**Finding the share of Se replaced by S at which ThSeO (P4/nmm) has the lattice parameter a we want**

Take ThSeO (P4/nmm). We change its share of Se replaced by S until the lattice parameter a is 4.0267 Å, within 0.0030 Å. The calculations are SevenNet-0, done in SevenNet 0.13.0. Nothing between the listed points is computed. The available settings are 0, 25, 50, 75 and 100 %.

The first run is at 0 %. It gives 4.0430 Å. With the extreme setting yielding an excessive value in the first run, the remaining candidates all lie on a single side. The subsequent calculation at 25 % returns 4.0261 Å. That result falls inside the tolerance. The search ends here, with two runs in total.